# Searching crystals that contain sulfur for a target Debye temperature

To find a crystal among 15 crystals that contain sulfur with a Debye temperature of 159 K to within 10 K, sequential PET-MAD-S 1.6 calculations were carried out in UPET. The following table contains the mean atomic mass of all candidates, which was known in advance.

```
candidate        structure  mean atomic mass (u)
MgS               wurtzite                 28.18
Zr4SeS7                R3m                 55.69
NbMoS4              Pmn2_1                 52.85
Mg3ZnCd2Se3S3           Cm                 58.02
Cd6TeS5                 C2                 80.20
NaCu2SbS4            I-42m                 50.01
SnPbTeS               C2/m                121.39
Li2ZnSiS4              I-4                 29.45
CdS            zinc blende                 72.23
Ga2CS                 P3m1                 45.88
MgHg5Se3S3            P3m1                113.36
GaInTeS2                Cc                 75.25
ZrZnCu2Se3S             P1                 69.08
Hg5SeS4              I-4m2                121.02
CuAg5As2S8              C2                 63.08
```

Previous results on crystals that contain sulfur showed the mean atomic mass and the Debye temperature mostly moving in opposite directions, those with a higher mean atomic mass having a lower Debye temperature. This guided the search.

The search started with Zr4SeS7 and obtained 310 K. As the result was too high, MgHg5Se3S3 followed, with a higher mean atomic mass of 113.36 u. It gave 159 K. The result met the target of 159 K within the tolerance, and this crystal was taken as the one sought.